**Picking a crystal from crystals that contain silicon by its mean nearest-neighbour distance**

The task is to pick out, among 13 crystals that contain silicon, one with a mean nearest-neighbour distance of 2.427 Å, within 0.030 Å. Each candidate is calculated in turn with MS-PBEl in VASP.

The mean atomic mass of all candidates is already available and is shown below.

```
candidate     structure  mean atomic mass (u)
TiTaSi2C4          P3m1                 41.63
SiO2               Pa-3                 20.03
MgSiSe3             R-3                 57.86
Nb2CoSi2           Immm                 60.18
Cd2Si      antifluorite                 84.30
Pd3Si2            P-3m1                 75.09
Hf3TaSiGe          Aem2                136.19
Si3C                R3m                 24.07
AuSi4              Ccce                 61.86
Hf2AlSi2           Immm                 88.03
TiSiO4            I-4m2                 23.32
TaNbSi2C4          P3m1                 47.26
Mo2Si3Ge           Amm2                 58.13
```

In earlier calculations on crystals that contain silicon, a higher mean atomic mass has mostly been accompanied by a larger mean nearest-neighbour distance, which gives the search a sensible direction.

First in line is TiSiO4, with a calculated mean nearest-neighbour distance of 1.807 Å. That is too low, so the next candidate should have a higher mean atomic mass: Cd2Si, with 84.30 u. It gives 2.782 Å. Joining the last two results with a straight line points to a mean atomic mass of about 62.10 u. Among those still untried, AuSi4 (61.86 u) is nearest, and its result is 2.441 Å. That falls inside the tolerance, so this is the crystal the search set out to find.